### Finding a crystal with a given mean nearest-neighbour distance among crystals of space group R3m

Which of 15 crystals of space group R3m has a mean nearest-neighbour distance of 2.729 Å, within 0.030 Å? To answer this, AM05 calculations are run in SIESTA on one candidate after another.

The mean atomic mass of every candidate is already known and is listed in the following table.

\begin{tabular}{lr}
\hline
candidate & mean atomic mass (u) \\
\hline
Zn2SeS & 60.4 \\
SiGe5C2 & 51.9 \\
ZnCdSe2 & 83.9 \\
Mg2Zn3S5 & 40.5 \\
SiSn5Pb4 & 145.0 \\
In5AsP4 & 77.3 \\
CdPbTeSe & 131.5 \\
Ga2CS & 45.9 \\
SiGe & 50.4 \\
Al2SbAs & 62.7 \\
GaInAsP & 72.6 \\
Ag3TeS3Cl & 72.9 \\
Be2SeSO2 & 26.8 \\
Cd4Te3Se & 113.9 \\
LuYZn17 & 72.4 \\
\hline
\end{tabular}

Among crystals of space group R3m, earlier results show that those with a higher mean atomic mass mostly also have a larger mean nearest-neighbour distance. This trend guided the choice of candidates.

The search begins with GaInAsP, for which the calculation gives 2.464 Å. Since the result lies below the target, the next candidate should have a higher mean atomic mass. This is ZnCdSe2, with 83.9 u, and its calculation gives 2.516 Å. The last two results define a straight line that reaches the target at a mean atomic mass of about 130.2 u. Of the candidates not yet calculated, CdPbTeSe (131.5 u) is closest, and its result is 2.971 Å. By a linear estimate from the last two runs, the target lies at a mean atomic mass of about 106.2 u. The calculation for the nearest remaining candidate, Cd4Te3Se with 113.9 u, gives 2.744 Å. The result agrees with the target of 2.729 Å within the tolerance, and the search among the crystals ends here.